## Tuning the lattice parameter c of Ga3SbAs2 (Imm2) by share of Ga replaced by Al

To find the share of Ga replaced by Al that gives Ga3SbAs2 (Imm2) a lattice parameter c of 5.8969 Å (within 0.0010 Å), we ran a series of PBE calculations in GPAW. Only the settings 0, 33.3, 50, 83.3 and 100 % can be used here, so any value in between has to be judged from these runs.

The first run, at 0 %, gives 5.9191 Å. Starting from an extreme setting, the first result was too high. Settings on that side are exhausted by definition, so we move inward to 50 %. The result there is 5.9037 Å. A linear estimate from the last two runs puts the target near 72 %. We run at 83.3 %, the closest available setting, and get 5.8973 Å. This falls inside the tolerance, so no further runs are needed. In total the search took three runs.